Using PBEsol in VASP, we go through 12 crystals that contain sodium one by one, looking for a linear thermal expansion coefficient at 300 K of 19.66 ×10⁻⁶/K within 0.60 ×10⁻⁶/K.

Earlier calculations give the shear modulus of each candidate, listed below.

```
candidate,structure,shear modulus (GPa)
Na7LiSe4,P-43m,14.59
NaBiS2,R-3m,26.44
KNa3O2,Pn-3m,14.07
NaMgAs,P4/nmm,21.20
NaSn,P4/mmm,20.06
NaInSe2,R-3m,25.14
NaNbS2,P6_3/mmc,52.93
NaLi2Rh3O6,C2/m,59.39
BaNaP,P-62m,24.00
NaAg2,cubic Laves,28.16
NaLi5Sb2,P3m1,20.83
NaLi3S2,Pn-3m,20.67
```

Past results for crystals that contain sodium point the way: a higher shear modulus has mostly come with a smaller linear thermal expansion coefficient at 300 K, and the choice follows from that.

To start, we calculate NaLi2Rh3O6 and get 15.97 ×10⁻⁶/K. Below the target. NaNbS2 has a lower shear modulus, 52.93 GPa, and gives 11.20 ×10⁻⁶/K. The step to NaNbS2 went against expectations and away from the target. The shear modulus alone does not decide the outcome, and we continue from here. Since the value is below the target, I choose NaAg2, whose shear modulus is lower at 28.16 GPa. Its result is 19.42 ×10⁻⁶/K. This crystal meets the requirement, which finishes the search after three runs.